Which of 10 crystals of space group P4/mmm has a volume per atom of 25.158 Å³, within 0.300 Å³? We calculate the volume per atom for one candidate at a time, with PBE in GPAW 26.7.0. The mean atomic mass is available for all candidates:

```
candidate  mean atomic mass (u)
InTlSeS                  107.56
Cr2CN                     32.50
TiWN2                     64.93
Ba2VMoO6                  51.75
Sr2ZrPbO6                 56.97
LaYAl2O6                  37.78
Sc2AlGaN4                 30.33
SrLi2PbH6                 31.47
Rb2Sn2O5                  54.26
Fe2PdIr                  102.58
```

Among crystals of space group P4/mmm, a higher mean atomic mass has mostly gone with a larger volume per atom in earlier results, and the choice follows this. The first calculation, for LaYAl2O6, gives 10.713 Å³. Below target. The next candidate, InTlSeS, has a higher mean atomic mass of 107.56 u and gives 25.349 Å³. This is the crystal that was looked for, and the search ends.